The question addressed is which of 14 crystals of three elements has a volume per atom of 15.87 Å³, within 0.70 Å³. The volume per atom is calculated one candidate at a time with PBE in VASP. Known values of the mean atomic mass are available for every candidate, as listed here.

| candidate | structure | mean atomic mass (u) |
|---|---|---|
| Pr8Ga3Co | P6_3mc | 116.3 |
| YVSi3 | P6_3/mmc | 44.8 |
| Ni3Au2Sb2 | Cm | 116.2 |
| Al5Ga3Sb8 | Cm | 82.4 |
| Mg5Te2S3 | I-4m2 | 47.3 |
| Ti2Cu2Ag | R3m | 66.1 |
| GaB5P6 | Cm | 25.8 |
| DyMn4Sb12 | Im-3 | 108.4 |
| Tm2Co2Hg | P4/mbm | 131.3 |
| Ag6Si2B | P-62m | 79.4 |
| Ca2Ni4Ag3 | Cmcm | 70.9 |
| ZrNb2H4 | I4_1/a | 40.2 |
| Ba6MnBi5 | Pmmn | 160.3 |
| HfTi3S8 | Cmmm | 48.2 |

Earlier results for crystals of three elements show that those with a higher mean atomic mass mostly have a larger volume per atom. This trend is used to guide the choice of candidates.

A first calculation was made for Ni3Au2Sb2, giving 17.07 Å³. Since the result was too high, DyMn4Sb12 was chosen next for its lower mean atomic mass of 108.4 u. A value of 23.80 Å³ was obtained. With DyMn4Sb12, the result moved in the wrong direction, contrary to the rule of thumb. The mean atomic mass alone is evidently not decisive, and the search was carried on. Since the result was too high, Ca2Ni4Ag3 was chosen next for its lower mean atomic mass of 70.9 u. A value of 17.85 Å³ was obtained. From a straight line through the last two points, the target is expected at a mean atomic mass of about 58.4 u. The run was made for Ti2Cu2Ag, whose mean atomic mass of 66.1 u is closest, giving 15.32 Å³. Since this crystal meets the target, it is taken as the result of the search, which required four runs.